Films with (110) faces: selection by surface energy

Which of 11 films with (110) faces has a surface energy of 1.16 J/m², within 0.08 J/m²? To answer this, the surface energy is calculated for one candidate at a time with PBEsol in VASP 6.6.1.

Each candidate's mean nearest-neighbour distance, from earlier calculations, appears in the table below.

| candidate | crystal structure | film | mean nearest-neighbour distance (Å) |
|---|---|---|---|
| Al2CoIr(110) | Heusler | 6.2 Å | 2.4890 |
| ZnCuPt2(110) | Heusler | 4.2 Å | 2.5975 |
| Ti2N(110) | I4_1/amd | 5.8 Å | 1.9702 |
| YSb(110) | rock salt | 8.7 Å | 3.0021 |
| NiCuSi(110) | half-Heusler | 5.7 Å | 2.2855 |
| GaBi(110) | zinc blende | 9.0 Å | 2.7326 |
| Ti2VC2N(110) | I4mm | 6.3 Å | 2.0379 |
| CdTe(110) | zinc blende | 4.6 Å | 2.7422 |
| ScAlN2(110) | P4/mmm | 10.7 Å | 2.0787 |
| Al4Ni3(110) | C2/m | 10.9 Å | 2.3604 |
| InAs(110) | zinc blende | 8.8 Å | 2.6205 |

For films with (110) faces, earlier results indicate that the surface energy is mostly lower where the mean nearest-neighbour distance is larger. This trend guides the choice.

The first candidate is Ti2VC2N(110), with a calculated surface energy of 1.57 J/m².

Because the last result is too high, NiCuSi(110) is chosen next for its larger mean nearest-neighbour distance, 2.2855 Å. It yields 1.64 J/m².

The rule of thumb fails for NiCuSi(110), whose result moved away from the target, indicating that the mean nearest-neighbour distance does not account for everything. More candidates follow. A larger mean nearest-neighbour distance is needed after this high result, and Al2CoIr(110), at 2.4890 Å, is calculated next, giving 2.29 J/m².

Contrary to the rule of thumb, Al2CoIr(110) gives a value further from the target, which shows that the mean nearest-neighbour distance is not the only factor. Further candidates are calculated. Because the last result is too high, YSb(110) is chosen next for its larger mean nearest-neighbour distance, 3.0021 Å. It yields 1.15 J/m².

That crystal meets the target of 1.16 J/m², and the search stops here.